Thickness of a film with (001) faces as a control parameter for the band gap of ScN (rock salt)

The band gap of ScN (rock salt) was calculated with the unnamed code at the HSE03 level for several values of the thickness of a film with (001) faces, until a value of 0.839 eV was reached within 0.010 eV. The crystal structures had been relaxed beforehand with PBE. The search is limited to the values 6.8, 11.3, 15.8 and 20.3 Å, at which calculations can be performed.

At 6.8 Å, a value of 1.008 eV was obtained.

The first run sat at the edge of the available settings and exceeded the target. The search therefore moved inward to 11.3 Å, where the result was 0.841 eV. Agreement within the tolerance was thereby reached after two runs, and the search was ended.